### Picking a crystal from films that contain silicon by its ionisation energy

One of 10 films that contain silicon is wanted with an ionisation energy of 8.548 eV, within 0.200 eV. Candidates are calculated one at a time with PBE, using CP2K 2026.2. What earlier calculations tell us about the mean nearest-neighbour distance of the candidates is summarised in this table.

| candidate | crystal structure | film | mean nearest-neighbour distance (Å) |
|---|---|---|---|
| BaSiN2(001) | Cmce | 7.6 Å | 1.96 |
| SnSiO4(010) | Cmmm | 9.7 Å | 1.87 |
| SnGeSiC(11-20) | P3m1 | 7.4 Å | 2.06 |
| Si4GeC(11-20) | P3m1 | 3.6 Å | 2.05 |
| Si5S2O8(001) | – | 9 Å, S at the surface | 1.67 |
| SiO2(0001) | P3_221 | 10.9 Å | 1.60 |
| SiGeO4(110) | I4_1md | 8.6 Å | 1.78 |
| ZrSiO4(100) | I-4m2 | 7.4 Å | 1.81 |
| HfSiO4(110) | F-43m | 11.7 Å | 1.68 |
| SrSiN2(010) | P2_1/c | 7.3 Å | 1.91 |

Past results for films that contain silicon suggest that a larger mean nearest-neighbour distance mostly comes with a lower ionisation energy. The search leans on that tendency when picking candidates. To start with, ZrSiO4(100) is calculated and gives 5.883 eV. That is too low, so the next candidate should have a smaller mean nearest-neighbour distance: SiO2(0001), with 1.60 Å. It gives 8.547 eV. That is within the tolerance, so this crystal is the one the search was looking for, found after two runs.